Target: a minimum direct gap of 3.157 eV, within 0.200 eV. Candidates: 14 crystals that contain potassium. Method: PBE+D3(BJ) in VASP 6.6.1, one candidate per run. Structural relaxation was done separately, with PBE. The table lists the mean atomic mass of each candidate, which is already known.

| candidate | structure | mean atomic mass (u) |
|---|---|---|
| K4NaCl5 | C2/m | 36 |
| K5Sr2As3 | I4/mmm | 60 |
| K3GaTe3 | P2_1/c | 81 |
| K4GeCS6 | P-62m | 36 |
| KCu7O4 | C2/m | 46 |
| K5LiS6 | Amm2 | 33 |
| RbKH2 | R-3m | 32 |
| K3GaS3 | P2_1/c | 40 |
| K5Sr2P3 | Fmmm | 46 |
| KF | rock salt | 29 |
| K3GaSe3 | P2_1/c | 61 |
| K2SnCl6 | P4/mnc | 46 |
| K5Sr2Sb3 | I4/mmm | 74 |
| KSbSe2 | P2/c | 80 |

For crystals that contain potassium, mean atomic mass and minimum direct gap mostly move in opposite directions in earlier results. A higher mean atomic mass therefore suggests a smaller minimum direct gap. The search begins with K3GaSe3, which gives 2.185 eV. Below the target, the search moves to a lower mean atomic mass and takes KCu7O4 (46 u). This gives 0.785 eV. The value for KCu7O4 moved away from the target. Thus mean atomic mass is not the only factor. We go on. Since the value is too low, we try KF. Its mean atomic mass of 29 u is lower. The result is 5.967 eV. This is too high, so a crystal with a higher mean atomic mass is next: K3GaS3, with 40 u. It gives 2.778 eV. Since this is too low, a crystal with a lower mean atomic mass is taken next: K4GeCS6, with a mean atomic mass of 36 u, which gives 1.946 eV. For K4GeCS6, the value went the wrong way. The mean atomic mass alone does not decide the result. We continue. Since the value is too low, we try RbKH2. Its mean atomic mass of 32 u is lower. The result is 3.109 eV. The result is close enough to 3.157 eV, so this is the crystal looked for.